Locating the biaxial strain in the plane normal to [001] at which Cu2ZnSnS4 (I-4) attains a given band gap

The aim of this series is to determine at which biaxial strain in the plane normal to [001] the band gap of Cu2ZnSnS4 (I-4) reaches 0.37 eV, within 0.02 eV. Calculations with r2SCAN in the unnamed code are used to answer this. The runs are restricted to -1.12, 0, +0.88, +1.23 and +4.26 %, and no other settings are available.

The initial run was made at 0 % and produced 0.47 eV.
The value exceeds the target, but from one run it cannot be told which way to go. A second calculation at -1.12 % was carried out for this reason and yielded 0.53 eV.
On a straight-line estimate through the last two results, the target lies at about +1.87 %. The next run was therefore made at +1.23 %, the nearest possible setting, and gave 0.42 eV.
As the last step did not go far enough, though in the right direction, the next setting was +4.26 %. It produced 0.30 eV.
No setting meets the tolerance. The neighbouring settings +1.23 % and +4.26 % give results on either side of the target of 0.37 eV, but neither lies close enough to it. The closer of the two is +1.23 %, at 0.42 eV. Linear interpolation between the two results places the target at approximately +2.49 %.